Using PBE in VASP 6.6.1, we seek the pressure for which the minimum direct gap of ScNbO4 (P-4m2) comes to 2.264 eV, allowing a tolerance of 0.008 eV. Because the runs could be performed only at 0, 5, 10, 15 and 20 GPa, the search for the wanted value is restricted to these settings.

We begin at 0 GPa, which yields 2.137 eV.

With the first run at a limit of the range and its value too low, the search could move in one direction only. It turned next to 5 GPa, and the result was 2.186 eV.

Following a linear estimate of about 13.0 GPa from the last two runs, we take the closest available setting, 15 GPa, which gives 2.267 eV.

This lies within the tolerance, so the search ends here.